**SiC (R3m): volume per atom against strain along [0001] under uniaxial stress**

Question: at which strain along [0001] under uniaxial stress does the volume per atom of SiC (R3m) reach 10.279 Å³, within 0.006 Å³? Calculations with Vashishta in LAMMPS 22 Jul 2025 answer it. Calculations can be done at -0.75, 0, +0.75 and +1.5 % and at no other settings.

The search starts at 0 %, which gives 10.318 Å³. Because stretching a crystal usually gives it more volume, a value that is too high points to -0.75 % as the next setting. It gives 10.278 Å³. That is close enough to the target of 10.279 Å³, and the search stops after two runs. An interpolation between runs gives about -0.731 % for exactly 10.279 Å³.